Goal: the share of Ge replaced by Si that brings the mean nearest-neighbour distance of BaGeO3 (P2_12_12_1) to 1.86 Å, within 0.01 Å. Each run is a calculation with PBEsol in Quantum ESPRESSO. For reference, the settings that can be run are 0, 25, 50, 75 and 100 %. Values in between cannot be computed directly.

Starting at 0 %, the calculation gives 1.92 Å.

The starting point was the extreme setting, and the value it produced was too high. Because no setting lies further out, the remaining candidates are all on one side. Running 50 % gives 1.86 Å. The result is within the tolerance, so no further runs are needed. The search took two runs in total.